The target is a mean nearest-neighbour distance of 2.872 Å, with a tolerance of 0.010 Å. There are 11 crystals that contain gold to choose from. We calculate them one at a time, with PET-OMat-S in UPET.

We already know the mean atomic mass of each candidate. They are shown in the table below.

```
candidate          mean atomic mass (u)
AlAu2PbO4 (P-6m2)                  86.5
Hf2Au (I4/mmm)                    184.7
Ni2AuSn (F-43m)                   108.3
CdAuGe8 (Cmmm)                     89.0
LaGaAu (P6_3/mmc)                 135.2
CsLiAu2S2 (C2/m)                   99.7
Cu3Au2PdSn2 (Pm)                  116.1
CrAuSe2 (P-3m1)                   101.7
Li4CuAuSb2 (R3m)                   66.5
Au2Ge2Se5 (P-3m1)                 103.8
AuSnTeSe (R3m)                    130.6
```

Earlier results for crystals that contain gold show a trend. Those with a higher mean atomic mass mostly have a larger mean nearest-neighbour distance. We use this to guide our choice.

1. We start with CrAuSe2. The calculation gives 2.666 Å.
2. This result is too low. So we pick a crystal with a higher mean atomic mass. We choose LaGaAu, whose mean atomic mass is 135.2 u. It gives 2.895 Å.
3. A linear estimate from the last two results places the target near a mean atomic mass of 131.8 u. The closest remaining candidate is AuSnTeSe, at 130.6 u, giving 2.888 Å.
4. The value lies above the target. The next candidate should have a lower mean atomic mass. Cu3Au2PdSn2 has 116.1 u, and it gives 2.723 Å.

This search ends without finding the wanted crystal. The results so far narrow the mean atomic mass down to a range. The search rule narrows it in the same way. That range runs from 116.1 u to 130.6 u. No untried candidate has a mean atomic mass inside it. The closest we came was AuSnTeSe, at 2.888 Å.